The aim is to identify, among 9 crystals that contain calcium, one with a formation energy of -2.9133 eV/atom within 0.0700 eV/atom, and to this end the candidates are calculated one at a time with PBEsol in VASP.

For each of the candidates, the volume per atom is known from previous calculations, as summarised in the table that follows.

| candidate | volume per atom (Å³) |
|---|---|
| Ba2Ca2MgPd3O8 (P4/mmm) | 15.58 |
| Ca2TiSnO6 (Fm-3m) | 12.19 |
| Ca3Mn2O8 (R-3m) | 12.23 |
| Sr2CaRuO6 (I4/m) | 13.38 |
| BaCaHf2O6 (Fm-3m) | 13.89 |
| CaTiO3 (R3m) | 11.50 |
| Ca4CBr4 (I4/mmm) | 24.09 |
| CaGe4S5 (I4/mmm) | 19.87 |
| CaZnSbF (P4/nmm) | 19.47 |

Earlier results for crystals that contain calcium show that those with a larger volume per atom mostly have a higher formation energy, and this trend guides the choice of candidates.

The first candidate is Sr2CaRuO6, and its formation energy is calculated to be -2.2874 eV/atom. The result is too high, so a candidate with a smaller volume per atom is needed, and CaTiO3, at 11.50 Å³, gives -3.2232 eV/atom. From a straight line through the last two results, the target should correspond to a volume per atom of roughly 12.12 Å³, and the nearest remaining candidate, Ca2TiSnO6 with 12.19 Å³, gives -2.7021 eV/atom. After three runs, the search ends without a match. Taken together with the rule that guided the selection, the results so far place the wanted crystal at a volume per atom between 11.50 Å³ and 12.19 Å³, yet none of the candidates still untried falls within that interval. The closest result obtained was that of Ca2TiSnO6, at -2.7021 eV/atom.